Of 13 crystals that contain selenium, the aim was to identify one with a density of states near the Fermi level of 1.024 states/eV per atom, to within 0.030 states/eV per atom. The density of states near the Fermi level was obtained with rev-vdW-DF2 in Quantum ESPRESSO, candidate by candidate. The mean nearest-neighbour distance of each candidate was already known from earlier calculations and is listed below.

```
candidate,structure,mean nearest-neighbour distance (Å)
NiSe,R3m,2.37
Cd3Te2Se,P-3m1,2.95
ZnPbSeS,Amm2,2.63
GaSbTe2Se,R3m,2.87
NiSe,zinc blende,2.29
TaSeS,R3m,2.54
InSe,I4/mmm,2.68
ReSnSe2S2,P3m1,2.56
TaReSe2S2,P-6m2,2.50
GaInSe2,I4cm,2.59
TiSn2Se3S3,P3m1,2.60
HfSnTe2Se2,Pm,2.75
TaSe2,CdI2 type,2.60
```

Earlier results for crystals that contain selenium showed that those with a larger mean nearest-neighbour distance mostly had a lower density of states near the Fermi level, and this guided the choice of candidates.

For the first candidate, GaSbTe2Se, the calculation gave a density of states near the Fermi level of 0.186 states/eV per atom. The value fell short of the target, and NiSe (R3m), whose mean nearest-neighbour distance of 2.37 Å was smaller, was calculated next. It gave 0.545 states/eV per atom. The result was too low. A candidate with a smaller mean nearest-neighbour distance was therefore chosen, NiSe (zinc blende) at 2.29 Å, and it gave 1.008 states/eV per atom. This crystal met the target within the tolerance, which concluded the search after three runs.